Using PET-OMat-S in UPET 0.3.1, the estimated Vickers hardness is calculated for candidates from a set of 8 crystals of space group Cmc2_1, one after another, until one reaches 4.8 GPa within 0.4 GPa. The following table summarizes the bulk modulus of the candidates, as obtained in earlier calculations.

| candidate | bulk modulus (GPa) |
|---|---|
| B3P2N | 198 |
| GaIn2P3 | 64 |
| Al3As2P | 71 |
| Al3P2N | 107 |
| Al2InAs3 | 60 |
| Al2InN3 | 165 |
| Al3PN2 | 142 |
| Al2InP3 | 74 |

The choice is guided by earlier results for crystals of space group Cmc2_1, in which a higher bulk modulus was mostly accompanied by a higher estimated Vickers hardness. The first calculation is made for Al2InP3 and yields 6.2 GPa. The result lies above the target, so the search turns to GaIn2P3, whose bulk modulus of 64 GPa is lower. Its calculated value is 5.6 GPa. Because the last result is too high, the search moves to a crystal with a lower bulk modulus, namely Al2InAs3 (60 GPa). The result is 5.0 GPa. That result is within the tolerance, so this is the crystal that was sought.